# Screening crystals of space group I4_1md for a target minimum direct gap

The aim of this search is to find which of 11 crystals of space group I4_1md has a minimum direct gap of 1.458 eV, within 0.090 eV. The minimum direct gap is calculated for one candidate at a time with PBE in GPAW. Earlier calculations give the following values of the mean nearest-neighbour distance for the candidates.

```
candidate,mean nearest-neighbour distance (Å)
TiSiO4,1.81
HfSnO4,2.09
NaBiSeS,2.86
NbNO,1.93
SnSiO4,1.83
HfSiO4,1.83
TaN,2.23
NbN,2.22
TiGeO4,1.92
Ba2O3,2.19
Ba2S3,2.73
```

Earlier results for crystals of space group I4_1md show that those with a larger mean nearest-neighbour distance mostly have a smaller minimum direct gap, and this guides the choice of candidates.

The first candidate is HfSiO4, whose minimum direct gap comes out as 3.168 eV.

As the value is too high, the search moved to a larger mean nearest-neighbour distance, taking Ba2S3 (2.73 Å). The outcome was 1.547 eV.

The result matches the target of 1.458 eV, so this is the crystal that was looked for.